## Screening crystals of space group P422 for a target maximum zone-centre phonon frequency without LO shift

Target: a maximum zone-centre phonon frequency without LO shift of 232.5 cm⁻¹ within 6.0 cm⁻¹, among 10 crystals of space group P422. Each candidate is calculated in turn with MACE-MPA-0 in MACE 0.3.16. Below are the volumes per atom of all candidates, as calculated earlier.

```
candidate   volume per atom (Å³)
TiWTe8                      29.1
Mn2In8CuAg                  21.5
ZrHfTi2O8                   10.8
ZrHfTi2Se8                  23.1
HfWTe8                      30.1
TaNbSe8                     23.1
TaNbS8                      19.2
TaNbTe8                     29.7
ZrHfTi2S8                   19.7
Mn2ZnIn8Cu                  21.1
```

Previous results for crystals of space group P422 mostly pair a larger volume per atom with a lower maximum zone-centre phonon frequency without LO shift, and candidates are chosen accordingly.

ZrHfTi2S8 first. Its maximum zone-centre phonon frequency without LO shift comes out as 331.5 cm⁻¹. The value is above the target, so the next candidate has a larger volume per atom. This is ZrHfTi2Se8 (23.1 Å³), which gives 229.8 cm⁻¹. This crystal is the one looked for, and the search ends here.